Which of 12 point defects in crystals that contain phosphorus has a change in volume per atom of 1.921 %, within 0.200 %? To answer this, we calculate the change in volume per atom with PET-OMAD-S in UPET 0.3.1, one candidate at a time. The following table shows the distance to the site's neighbours of the candidates, as found in earlier calculations.

| candidate | crystal structure | defect | mean distance to neighbours (Å) |
|---|---|---|---|
| AlB2SbP2 | P3m1 | Si-doped, cell of 24 atoms | 2.03 |
| Ta2AsP | Imm2 | 25% Nb | 2.57 |
| AlGa2InP4 | I-42m | Zn-doped, cell of 32 atoms | 2.36 |
| B4PN3 | Pmm2 | C-doped, cell of 32 atoms | 1.63 |
| Ga2In5As5P2 | R3m | Ge-doped, cell of 42 atoms | 2.53 |
| AlInSbP | P3m1 | Pb-doped, cell of 36 atoms | 2.79 |
| Ba2Ag2BiP | P-6m2 | 12.5% Cs | 3.64 |
| Ga3B4P7 | I-4m2 | 16.7% Ge | 2.29 |
| Ga6AsP5 | Cm | Sn-doped, cell of 36 atoms | 2.57 |
| BeSiP2 | R3m | 14.3% B | 2.02 |
| Hf3Si3P8 | Imm2 | Zr-doped, cell of 28 atoms | 2.62 |
| Cd2PCl | R3m | Se-doped, +2.4% biaxial strain in the (0001) plane, cell of 28 atoms | 2.67 |

Earlier results for point defects in crystals that contain phosphorus show that those with a larger distance to the site's neighbours mostly have a larger change in volume per atom, and this guides the choice of candidates. First we calculate C-doped B4PN3 and obtain -4.033 %. That is too low, so the next candidate should have a larger distance to the site's neighbours: Pb-doped AlInSbP, at 2.79 Å. It gives 1.566 %. Below the target: a larger distance to the site's neighbours is needed, and Ba2Ag2BiP with 12.5% Cs, at 3.64 Å, gives 1.931 %. This matches the target within the tolerance, so this crystal is the one we were looking for.